The search for a specified minimum direct gap among crystals of space group P3m1

Among 11 crystals of space group P3m1, we seek one with a minimum direct gap of 4.71 eV (within 0.20 eV). Candidates are calculated singly, with r2SCAN+rVV10 in VASP 6.6.1, until one meets this. All structures had first been relaxed with r2SCAN, and the calculations were then done on them.

For each candidate we already know the mean atomic mass, as listed below.

```
candidate    mean atomic mass (u)
ZrSi3O8                     25.29
MgZn7Se2S6                  52.02
ZnPbSeS                     95.90
AlGaSbP                     62.36
HfSi2GeO8                   36.27
Zr2HfPb3Se9                112.89
ZrHfSiO6                    43.75
TiCdN2                      47.07
ZnCd2HgTe4                 125.15
HfSi3C4                     38.85
Zr2HfPb3O9                  75.10
```

Within crystals of space group P3m1, earlier calculations suggest that a higher mean atomic mass usually comes with a smaller minimum direct gap. That tendency guides which candidate is tried next.

The search begins with ZrHfSiO6, for which the calculation gives 2.86 eV. As the result lies below the target, the next choice is ZrSi3O8, with a lower mean atomic mass of 25.29 u. It gives 4.85 eV. That matches the target, 4.71 eV, and the search ends here.